We wish to know the thickness of a film with (111) faces at which the band gap of Cu2O (Pn-3m) comes to 0.513 eV, give or take 0.006 eV. Calculations with PBEsol, carried out in GPAW, will settle the question. Before these calculations were made, each structure was relaxed using PBE. Only the settings 5, 7.5, 10 and 12.4 Å can be computed. Intermediate values are not available.

A first calculation at 5 Å yields 0.725 eV. The opening run, at an extreme setting, gave too high a value. That leaves settings on a single side. Next is 10 Å, with a result of 0.509 eV. This lies within the tolerance, so we are finished after two runs.